## Reaching a target strain normal to the plane in ZnAl2O4 (spinel) by adjusting the biaxial strain in the (001) plane

For ZnAl2O4 (spinel), the aim is a strain normal to the plane of 1.7 %, within 0.3 %. The biaxial strain in the (001) plane is varied, and each setting is calculated with rigid-ion Morse in LAMMPS 22 Jul 2025. Calculations are available only at -2.4, -1.2, +1.2 and +2.4 %.

Starting at +1.2 %, the calculation returns -1.6 %. The value so far is too low. It is known that a crystal that is stretched in a plane usually gets thinner across it. The next run therefore uses -2.4 %, which gives 3.1 %.

The last two runs define a straight line that meets the target at roughly -1.3 %. The setting -1.2 % lies closest to this. It gives 1.6 %. This lies within the tolerance of the target, and the search ends.